### Finding the strain along [100] under uniaxial stress that gives Ge5Pb (C2/m) a chosen density

Our target is a density of 6.18 g/cm³ for Ge5Pb (C2/m), with a tolerance of 0.01 g/cm³. The setting we vary is the strain along [100] under uniaxial stress, and each run uses PBEsol in VASP 6.6.1. The available settings are -1.5, 0, +1.5 and +3 %. Calculations at any other setting cannot be requested.

We start at +1.5 % and obtain 6.11 g/cm³. So far the result is too low, and stretching a crystal usually lowers its density. The search therefore moves to -1.5 %, on the side that corrects this, and obtains 6.19 g/cm³. With that, the target is reached within the tolerance and the workflow stops.